### Setting the density of Si9Ge (R3m) by adjusting the biaxial strain in the (0001) plane

At which biaxial strain in the (0001) plane does the density of Si9Ge (R3m) reach 2.72 g/cm³, within 0.01 g/cm³? Calculations with Tersoff in LAMMPS answer this. The available settings are -2.25, -1.5, -0.75 and 0 %, and no other values can be run.

At 0 %, the first calculation gives 2.67 g/cm³.

The value so far is too low. Since stretching a crystal usually lowers its density, the next setting to try is -1.5 %, which gives 2.72 g/cm³.

The search is therefore complete after two runs, with the result within the tolerance.